At what pressure does the density of MgCdSn2O6 (R3) reach 6.661 g/cm³, to within 0.020 g/cm³? We answer this with calculations using PBEsol in VASP 6.6.1. We can carry out runs at 0, 2.5, 5 and 10 GPa and at no other settings.

We begin at 0 GPa and obtain 6.434 g/cm³. So far the value is too low. Physics gives a clear hint here: pressure raises the density. Following that hint, we move to 2.5 GPa and obtain 6.545 g/cm³. Drawing a straight line through the last two results, we expect the target at roughly 5.1 GPa. We run at 5 GPa, the closest available setting, and obtain 6.652 g/cm³. The run at 5 GPa, with 6.652 g/cm³, meets the target, and we stop after three runs.